## Screening films with (110) faces that contain gold by surface energy

Among 10 films with (110) faces that contain gold, the aim was a surface energy of 0.494 J/m² to within 0.040 J/m². Each candidate was calculated in turn with PBE in the unnamed plane-wave code.

The mean nearest-neighbour distance of each candidate was known from earlier calculations:

| candidate | crystal structure | film | mean nearest-neighbour distance (Å) |
|---|---|---|---|
| Zn2AuPd(110) | Heusler | 4.4 Å | 2.697 |
| CoCuAuPt(110) | Pmm2 | 6.7 Å | 2.603 |
| CsAu(110) | CsCl type | 6.2 Å | 3.646 |
| CuAuPtRu(110) | Pmm2 | 4.5 Å | 2.597 |
| In2Au(110) | antifluorite | 9.5 Å | 2.881 |
| InAuSn(110) | C2/m | 10.7 Å | 2.801 |
| TiZn2Ni2Au(110) | P4mm | 6.3 Å | 2.510 |
| CuAu(110) | P4/mmm | 12.3 Å | 2.687 |
| Au2PbP2(110) | Cmcm | 6.4 Å | 2.435 |
| ScAuSn(110) | half-Heusler | 6.9 Å | 2.798 |

In earlier results for films with (110) faces that contain gold, the surface energy was mostly lower when the mean nearest-neighbour distance was larger. The candidates were chosen with this in mind.

For the first candidate, CsAu(110), the surface energy came out as 0.121 J/m². Too low: the next choice was In2Au(110), whose mean nearest-neighbour distance was smaller at 2.881 Å. The result was 0.506 J/m². This was the crystal being looked for, and the search ended there.